The search covers 12 crystals that contain sodium, with the goal of a formation energy of -1.01 eV/atom to within 0.10 eV/atom. Candidates are calculated one by one with rev-vdW-DF2 as implemented in CP2K. The following table summarizes the volume per atom of the candidates, as obtained in earlier calculations.

```json
[
  {"candidate": "NaBr", "structure": "rock salt", "volume per atom (Å³)": 26.304},
  {"candidate": "Na4HF3", "structure": "Pm-3m", "volume per atom (Å³)": 12.650},
  {"candidate": "Na2PdI2Br4", "structure": "I4/mmm", "volume per atom (Å³)": 32.006},
  {"candidate": "NaAg4Sb2", "structure": "R-3m", "volume per atom (Å³)": 23.136},
  {"candidate": "NaLiSc2Se4", "structure": "P4/mmm", "volume per atom (Å³)": 21.024},
  {"candidate": "NaAuH2S2", "structure": "Pm", "volume per atom (Å³)": 17.384},
  {"candidate": "Na2PtF6", "structure": "P-3m1", "volume per atom (Å³)": 12.823},
  {"candidate": "CsRbNaScF6", "structure": "P4/nmm", "volume per atom (Å³)": 16.896},
  {"candidate": "CsNaPdI2Br4", "structure": "I-4m2", "volume per atom (Å³)": 34.009},
  {"candidate": "NaLiSc2Te4", "structure": "P4/mmm", "volume per atom (Å³)": 26.315},
  {"candidate": "NaF", "structure": "rock salt", "volume per atom (Å³)": 12.544},
  {"candidate": "NaLiSc2S4", "structure": "P4/mmm", "volume per atom (Å³)": 18.155}
]
```

Among crystals that contain sodium, a larger volume per atom has mostly gone with a higher formation energy in earlier results, and the search makes use of this. Starting with NaLiSc2S4, the search obtains a formation energy of -1.79 eV/atom. Since the result is below the target, a crystal with a larger volume per atom is chosen next. This is NaBr, whose volume per atom is 26.304 Å³, and its result is -1.77 eV/atom. This is too low, so the next candidate should have a larger volume per atom: Na2PdI2Br4, with 32.006 Å³. It gives -0.97 eV/atom. This crystal meets the target of -1.01 eV/atom within the tolerance, and the search ends after three runs.